Finding a crystal with a chosen electronic permittivity among crystals that contain magnesium

Which of 11 crystals that contain magnesium has an electronic permittivity of 3.854, within 0.090? We calculate the electronic permittivity with LDA in VASP, one candidate after another. The table below collects the minimum direct gap of every candidate from earlier calculations.

```json
[
  {"candidate": "MgO2", "structure": "Pa-3", "minimum direct gap (eV)": 4.12},
  {"candidate": "MgSiO3", "structure": "R-3", "minimum direct gap (eV)": 6.57},
  {"candidate": "SrMgO2", "structure": "R-3m", "minimum direct gap (eV)": 3.74},
  {"candidate": "MgZrInIr", "structure": "F-43m", "minimum direct gap (eV)": 1.32},
  {"candidate": "Mg2TeS", "structure": "P3m1", "minimum direct gap (eV)": 1.42},
  {"candidate": "Mg3CdSe3S", "structure": "R3m", "minimum direct gap (eV)": 2.03},
  {"candidate": "Mg3ZnO4", "structure": "P4/mmm", "minimum direct gap (eV)": 3.84},
  {"candidate": "MgHf2ZnO6", "structure": "R3", "minimum direct gap (eV)": 4.65},
  {"candidate": "MgZnGe2O6", "structure": "R3", "minimum direct gap (eV)": 3.32},
  {"candidate": "MgO", "structure": "zinc blende", "minimum direct gap (eV)": 3.71},
  {"candidate": "MgF2", "structure": "rutile", "minimum direct gap (eV)": 7.10}
]
```

Among crystals that contain magnesium, a larger minimum direct gap mostly goes with a lower electronic permittivity, according to earlier results. The search uses this to pick the next candidate.

The search starts at MgO2, whose electronic permittivity is 3.012. The result is too low. A smaller minimum direct gap points to Mg3ZnO4, with 3.84 eV, and the calculation gives 3.570. Since the result is too low, the next candidate has a smaller minimum direct gap. We choose SrMgO2 (3.74 eV) and obtain 3.821. This crystal is the one the search looks for, so it ends here.